For Al3B5N8 (Pmm2), the pressure is sought at which the minimum direct gap equals 6.10 eV within 0.01 eV. The search uses GLLB-SC as implemented in GPAW. Structural relaxation was carried out separately, with rev-vdW-DF2, before the present calculations were run. The set of permitted settings is limited to 0, 0.5, 1 and 2 GPa, and any run must use one of these.

Run one is made at 0 GPa and gives 5.85 eV. Next is 1 GPa, which gives 5.98 eV. It was chosen because the first run, at an extreme of the range, gave a value below the target, so only one side of the range was left to search.

The last two points, joined by a straight line, meet the target at around 1.92 GPa. Taking the nearest available setting, 2 GPa, the result is 6.11 eV. This falls within tolerance, so the search is complete after three runs.